### Searching films with (311) faces for a wanted surface energy

Here we search 10 films with (311) faces for a surface energy of 2.51 J/m². The tolerance is 0.08 J/m². We calculate one candidate after the other with PET-OMat-S in UPET. First, the mean nearest-neighbour distance of every candidate. Earlier calculations give these values:

```
candidate   crystal structure    film  mean nearest-neighbour distance (Å)
Ni(311)                   fcc  11.5 Å                                2.429
Na2Te(311)       antifluorite   8.7 Å                                2.955
Fe3Pt(311)         Cu3Au type   4.4 Å                                2.501
MnNi3(311)         Cu3Au type   5.3 Å                                2.427
V(311)                    bcc   4.1 Å                                2.319
Mg2Si(311)       antifluorite  11.4 Å                                2.636
GaFe3(311)         Cu3Au type   5.4 Å                                2.466
Mg2Ge(311)       antifluorite   9.6 Å                                2.656
NiAs2(311)           fluorite   8.8 Å                                2.429
Mo(311)                   bcc   6.6 Å                                2.566
```

Earlier results for films with (311) faces show that those with a larger mean nearest-neighbour distance mostly have a lower surface energy. We use this to guide the choice.

Our first calculation is for Fe3Pt(311). It gives 2.17 J/m². That is too low. So next we pick a crystal with a smaller mean nearest-neighbour distance: Ni(311), at 2.429 Å. It gives 2.46 J/m². That is close enough to 2.51 J/m². This crystal is the one we wanted.